Finding the biaxial strain in the (10-10) plane at which LaYO3 (P3m1) reaches a target volume per atom

To find the biaxial strain in the (10-10) plane at which the volume per atom of LaYO3 (P3m1) is 15.14 Å³, within 0.03 Å³, I ran a series of calculations with r2SCAN in VASP. Runs are possible only at 0, +1.5, +3 and +4.5 %, so that is the set of settings to choose from.

The first run, at 0 %, gave 14.99 Å³. Since the value was too low and stretching a crystal usually gives it more volume, the sensible next step was +3 %. It gave 15.37 Å³. A linear estimate from the last two runs gives roughly +1.2 %, and since +1.5 % is the nearest available setting, I ran that and obtained 15.16 Å³. Since this lies within the tolerance, the search was complete after three runs.

To keep things in one place, I have collected all of those runs below, in the order they were made.

| strain (%) | volume per atom (Å³) |
|---|---|
| 0 | 14.99 |
| 3 | 15.37 |
| 1.5 | 15.16 |